# Choosing from crystals that contain indium on the basis of mean nearest-neighbour distance

Candidates are drawn from 9 crystals that contain indium, and for each in turn the mean nearest-neighbour distance is calculated with PBEsol in VASP 6.6.1. The aim is a value of 1.924 Å, within 0.030 Å. The known mean atomic masses of the candidates are as follows.

| candidate | structure | mean atomic mass (u) |
|---|---|---|
| Y2Sc5InN8 | C222 | 39.34 |
| Sc2Al2InN5 | Immm | 32.87 |
| In4SbAs3 | I-42m | 100.73 |
| Nb3InN4 | Pm-3m | 56.20 |
| ScInPd2 | Heusler | 93.15 |
| CaAl2In2 | Imm2 | 64.74 |
| InB5N6 | Cm | 21.08 |
| Sc2In2Te3Se3 | Imm2 | 93.93 |
| GaIn4As3P2 | R3m | 81.57 |

Within crystals that contain indium, earlier work shows that a larger mean nearest-neighbour distance is mostly found together with a higher mean atomic mass, and candidates are chosen accordingly.

The search begins with Y2Sc5InN8, which gives 2.245 Å.

With the result above the target, InB5N6 follows, having a mean atomic mass of 21.08 u, which is lower. Its result is 1.540 Å.

A straight line through the last two results puts the target at a mean atomic mass of about 31.03 u. Of the candidates left, Sc2Al2InN5 comes nearest (32.87 u), and it gives 2.119 Å.

Outcome: no match found. The results gathered, taken together with the rule that steered the search, place the mean atomic mass of the wanted crystal between 21.08 u and 32.87 u. No remaining candidate has a mean atomic mass in that interval. Closest result: Sc2Al2InN5, with 2.119 Å.